Goal: find which of 9 films with (001) faces has an ionisation energy of 6.2 eV, within 0.1 eV. The ionisation energy is calculated for one candidate at a time with PBE in GPAW. Before these runs, all structures were relaxed using PBEsol. Earlier calculations give the band gap of every candidate:

| candidate | crystal structure | film | band gap (eV) |
|---|---|---|---|
| KCl(001) | rock salt | 6.2 Å | 4.89 |
| GeTe(001) | rock salt | 4.3 Å | 0.51 |
| Zr3Hf2O10(001) | – | 8 Å, Hf at the surface | 3.05 |
| LiAlO2(001) | P4_12_12 | 9.4 Å | 3.87 |
| Si(001) | diamond | 16.3 Å, H-capped | 0.97 |
| K2MgH2F2(001) | I4/mmm | 19.9 Å | 3.50 |
| MgO(001) | – | 8 Å, Mg at the surface | 3.74 |
| NaPF6(001) | Fm-3m | 11.7 Å | 6.88 |
| Ti2SeO3(001) | – | 9 Å, Se at the surface | 1.67 |

In films with (001) faces, band gap is a useful guide, since earlier results mostly pair a larger band gap with a higher ionisation energy.

A first calculation for NaPF6(001) gives 9.1 eV.

The value lies above the target. A smaller band gap is called for, and Zr3Hf2O10(001), at 3.05 eV, gives 5.3 eV.

Linear estimate from the last two results: a band gap of about 3.96 eV. Next is LiAlO2(001) (3.87 eV), the closest left, with 6.3 eV.

Found after three runs: this crystal is within the tolerance of the target value.